## Finding the strain along [110] under uniaxial stress at which ZrHfN2F2 (P-4m2) reaches a chosen volume per atom

For ZrHfN2F2 (P-4m2), the question is what strain along [110] under uniaxial stress gives a volume per atom of 11.64 Å³, within 0.01 Å³. Runs at different settings were calculated in UPET with PET-MAD-S 1.6. No settings other than 0, +1, +2 and +3 % can be used in the calculations.

A first run is made at 0 %, and it gives 11.42 Å³. The current result is too low. From physics it is known that stretching a crystal usually gives it more volume. Following this, the next run used +1 % and gave 11.49 Å³. A straight line through the last two runs reaches the target at about +3.1 %. The nearest setting available is +3 %, which gives 11.64 Å³. This meets the target of 11.64 Å³ within the tolerance, and the search ends.

The following table gathers every run from this section, listed in the order they were made.

| strain (%) | volume per atom (Å³) |
|---|---|
| 0 | 11.42 |
| 1 | 11.49 |
| 3 | 11.64 |